Our target is a density of 2.594 g/cm³ for SiO2 (P3_121), within 0.008 g/cm³, and the setting to vary is the biaxial strain in the (0001) plane. Each run is a non-SCC DFTB calculation in DFTB+. The calculations can only be run at a fixed set of settings, however: -1, 0, +1 and +2 %.

The opening run is made at 0 % and returns 2.705 g/cm³. At this point the value is too high. It is well established that stretching a crystal usually lowers its density, so +1 % is the sensible next step. It gives 2.651 g/cm³. If the last two results are joined by a straight line, the target lies at about +2.1 %. The nearest setting available, +2 %, gives 2.599 g/cm³. Close enough to the target of 2.594 g/cm³, that result ends the search.